## Finding the pressure that gives HfTi2TaSi8 (Pm) a target density

For HfTi2TaSi8 (Pm) we ask which pressure gives a density of 6.710 g/cm³ within 0.020 g/cm³. The answer comes from a series of PET-MAD-S 1.6 calculations carried out in UPET 0.3.1. The available settings are 0, 2, 4, 6 and 8 GPa, and no others can be used for a run.

The first run, at 6 GPa, gives 6.644 g/cm³.
The current value is too low, and since pressure raises the density, we choose 8 GPa for the next run. It yields 6.723 g/cm³.
Since this lies within the tolerance, we stop here.
An interpolation between the runs puts exactly 6.710 g/cm³ at roughly 7.67 GPa.